At which biaxial strain in its plane does the minimum direct gap of WMoO6 (single layer) reach 2.37 eV, within 0.03 eV? I answer this with PBE calculations in CP2K 2026.2. You can choose among 0, +1.5, +3 and +4.5 %, since these are the settings at which runs can be done.

The first calculation is at 0 %. It gives 2.17 eV.
My first run already used a setting at one end of the range, and its value came out too low. That leaves only settings on one side, so I try +3 % next. It gives 2.56 eV.
The linear estimate from the last two runs is about +1.5 %. I use +1.5 %, the nearest available setting, which gives 2.38 eV.
This meets the target of 2.37 eV within the tolerance, and the search stops.